## Matching a wanted electron affinity among films that contain hafnium

Goal: find which of 15 films that contain hafnium has an electron affinity of 3.6 eV, within 0.1 eV. Candidates are calculated one at a time with PBEsol in Quantum ESPRESSO.

Earlier calculations have already provided the band gap of every candidate:

| candidate | crystal structure | film | band gap (eV) |
|---|---|---|---|
| HfO2(100) | Pca2_1 | 10.5 Å | 4.19 |
| Hf3Se2O4(001) | – | 8 Å, Se at the surface | 0.95 |
| BaHfTe3(100) | Pnma | 8.0 Å | 0.94 |
| HfSO(001) | P2_13 | 5.6 Å | 2.62 |
| HfNiSi(110) | half-Heusler | 4.0 Å | 0.22 |
| Sr2HfSnO6(100) | I4/m | 11.4 Å | 2.75 |
| HfSnS4(010) | Pc | 12.6 Å | 0.70 |
| Hf3TiO8(010) | Immm | 10.1 Å | 2.23 |
| ZrHfO4(001) | P2_1/c | 10.7 Å | 3.60 |
| Hf2AgN3(11-20) | R-3m | 8.2 Å | 1.00 |
| HfTiO4(100) | C2/m | 10.1 Å | 2.33 |
| MgHf2O5(001) | Cmcm | 10.4 Å | 3.55 |
| HfGeO4(001) | P2/c | 4.9 Å | 2.63 |
| Zr2Hf3O10(001) | – | 8 Å, Zr at the surface | 3.06 |
| HfSiC2(11-20) | P6_3mc | 5.0 Å | 0.23 |

In earlier results for films that contain hafnium, the electron affinity is mostly smaller where the band gap is larger. This is used to pick candidates.

Run 1, Hf3TiO8(010): 5.0 eV.

Too high. We move to a larger band gap and take HfO2(100) (4.19 eV), which gives 3.0 eV.

The last two results, joined by a straight line, point to a band gap near 3.60 eV. Among those left, ZrHfO4(001) at 3.60 eV is closest, and it gives 3.0 eV.

The value falls short, so we choose a smaller band gap. Sr2HfSnO6(100), with 2.75 eV, gives 3.4 eV.

A straight line through the last two results puts the target at a band gap of about 2.32 eV. Of the remaining candidates, HfTiO4(100) comes nearest (2.33 eV) and gives 3.7 eV.

This is the crystal that was looked for, and the search ends.